## Locating a given minimum direct gap among crystals that contain lithium

To identify which of 9 crystals that contain lithium had a minimum direct gap of 2.0 eV within 0.2 eV, the candidates were calculated individually with r2SCAN in VASP. These calculations were performed on structures relaxed in advance with PBEsol. The mean atomic mass of each candidate was already known and is listed in the following table.

| candidate | structure | mean atomic mass (u) |
|---|---|---|
| KLiTaNbSe6 | R3 | 79.4 |
| Cs2LiInCl6 | P4/mmm | 60.0 |
| LiAsO3 | R-3 | 26.0 |
| Li4PC2N3 | Amm2 | 12.5 |
| Li2NbSbO6 | R-3 | 32.5 |
| Li2TaNbO6 | P4/mmm | 38.4 |
| KLiMoO4 | Cm | 29.4 |
| Li2TaVSe6 | R3 | 72.0 |
| CaLiP | P-62m | 26.0 |

Earlier results for crystals that contain lithium showed that those with a higher mean atomic mass mostly had a smaller minimum direct gap, and this guided the choice of candidates.

KLiMoO4 was calculated first, and its minimum direct gap was found to be 4.5 eV. The value lay above the target, so the search moved to a higher mean atomic mass. For Li2TaVSe6, with 72.0 u, the calculation gave 0.5 eV. A straight line through the last two results put the target at a mean atomic mass of about 56.0 u. Of the candidates left, Cs2LiInCl6 came nearest, at 60.0 u, and it gave 1.7 eV. Being too low, the result led to the choice of Li2TaNbO6, a crystal with a lower mean atomic mass of 38.4 u, which yielded 2.5 eV. The search, which comprised four runs in total, did not produce the wanted crystal. Its guiding rule and the results obtained up to that point required a mean atomic mass from 38.4 u to 60.0 u, and no remaining candidate met this condition. The nearest result, 1.7 eV, belonged to Cs2LiInCl6.